Among 16 crystals that contain iron, which one has a density equal to 5.7 g/cm³, to within 0.3 g/cm³? We answer this by calculating the density of candidates in turn, using PBEsol in VASP. We start from the following table, which gives the known mean atomic mass of each candidate.

| candidate | mean atomic mass (u) |
|---|---|
| MgFeF4 (Cmmm) | 26 |
| Fe3CoAu2 (P3m1) | 103 |
| Fe7CoB4 (Cmm2) | 41 |
| Fe4NiCu2Pt (Amm2) | 76 |
| Fe2GeP (P-6m2) | 54 |
| Fe3S4 (F-43m) | 42 |
| Fe3Ni (P4/mmm) | 57 |
| FeNi (Imma) | 57 |
| Fe2CoPd5 (P4/mmm) | 88 |
| SrFeNO2 (P4/mmm) | 38 |
| FePt3 (Cmmm) | 160 |
| ZnFeTe2 (P-3m1) | 94 |
| La2ScFeO6 (R-3) | 47 |
| Fe3Rh (Fm-3m) | 68 |
| BaSrFe4P4 (Cmmm) | 57 |
| ZrTiFe2Pb2Bi2O12 (C2) | 64 |

Previous results for crystals that contain iron suggest that a higher mean atomic mass generally accompanies a higher density. The choice of candidate is guided by this. Starting with ZrTiFe2Pb2Bi2O12, the calculation gives 7.8 g/cm³. To bring the value down, we move to La2ScFeO6, whose mean atomic mass of 47 u is lower. Its result is 6.7 g/cm³. Since the value is too high, we choose SrFeNO2, with a lower mean atomic mass of 38 u, and obtain 5.7 g/cm³. So this is the crystal we were seeking, and no further candidates need be examined.